## Looking for the right minimum direct gap among crystals of space group R-3

We have 13 crystals of space group R-3 and want the one with a minimum direct gap of 4.694 eV, allowing 0.100 eV. The minimum direct gap is calculated with r2SCAN in the unnamed code for one candidate at a time. The following table shows the formation energy for all candidates, known from earlier calculations.

```
candidate  formation energy (eV/atom)
KSbO3                          -1.779
NbGaF6                         -2.929
TaAg2AsO6                      -1.515
Ba2TaBiO6                      -2.769
CaPbO3                         -1.967
Sc2O3                          -3.776
YScO3                          -3.822
MoSnH2O6                       -1.378
RbBiF6                         -2.399
LiAsF6                         -2.488
MgSnSe3                        -0.775
CaGeO3                         -2.453
Sr3TeO6                        -2.541
```

To choose the next candidate, we use a trend seen in earlier results for crystals of space group R-3: those with a higher formation energy mostly have a smaller minimum direct gap. Our first run is for Ba2TaBiO6, which gives 2.939 eV. We need a higher result, which points to a lower formation energy. Sc2O3, with -3.776 eV/atom, gives 4.688 eV. This is within the tolerance, so this crystal is the one we were looking for.